Search over biaxial strain in the (001) plane for the target in-plane stress of Zr2Br3Cl5 (P1)

Objective: find the biaxial strain in the (001) plane at which the in-plane stress of Zr2Br3Cl5 (P1) reaches −0.559 GPa, within 0.050 GPa. Method: PBE+D3(BJ) calculations in VASP. The accessible settings are limited to -2, -1, +1 and +2 %.

The first run, at +2 %, gives 0.444 GPa. More stretching needs more tensile stress. With the value too high, this points to +1 % as the next setting. Result: 0.239 GPa.

From a straight line through the two latest results, the target falls at roughly −2.9 %. The closest available setting is −2 %. It yields −0.576 GPa. This satisfies the tolerance, so no further runs are needed. Total: three runs.